## Determination of the share of Ge replaced by Zr at which Si3Ge3N8 (R-3m) attains a target lattice parameter c

The question addressed was at which share of Ge replaced by Zr the lattice parameter c of Si3Ge3N8 (R-3m) attains 14.503 Å, within 0.060 Å. It was answered by PBE calculations performed with GPAW. Runs are available at 0, 33.3, 66.7 and 100 % only.

A first calculation was made at 100 %, yielding 14.772 Å.
A value above the target was obtained in the first run, which used a setting at one end of the range. The search is therefore continued on the one remaining side, with 33.3 %. The result is 14.349 Å.
According to a straight line through the last two runs, the target lies at about 58 %. The closest setting available, 66.7 %, gave 14.640 Å.
The target of 14.503 Å is bracketed by the results for 33.3 % and 66.7 %, two neighbouring settings, yet it is not met within the tolerance by either. Of the two, 66.7 % comes closest, with 14.640 Å. If a straight line is drawn between the results, the target is reached at about 51 %.

In the table below, each run described above is given in the order of execution.

| share replaced (%) | c (Å) |
|---|---|
| 100 | 14.772 |
| 33.3 | 14.349 |
| 66.7 | 14.640 |